Which of these 9 crystals of space group P-3m1 has a mean nearest-neighbour distance of 2.500 Å, within 0.030 Å? I calculated the mean nearest-neighbour distance one candidate at a time with r2SCAN in GPAW. Known mean atomic mass for all candidates:

```
candidate   mean atomic mass (u)
Cd3Te2Se                   111.9
CsLi3S2                     36.3
ZnPtSn2                    124.5
Pb3Te2Se                   159.3
Ti3Al2W3C4                  66.4
Sc3C2Cl                     32.4
SrZn2Sb2                    92.4
Hf3CN2                      95.9
MgSc2C2                     27.6
```

For crystals of space group P-3m1, previous results show the mean nearest-neighbour distance is mostly larger where the mean atomic mass is higher. We use this to pick the next candidate.

1. Candidate 1 is MgSc2C2, with a mean nearest-neighbour distance of 2.348 Å.
2. The result is below the target, so the next candidate should have a higher mean atomic mass. CsLi3S2 has 36.3 u and comes out at 2.505 Å.

So this crystal is the one, and no further candidates need checking.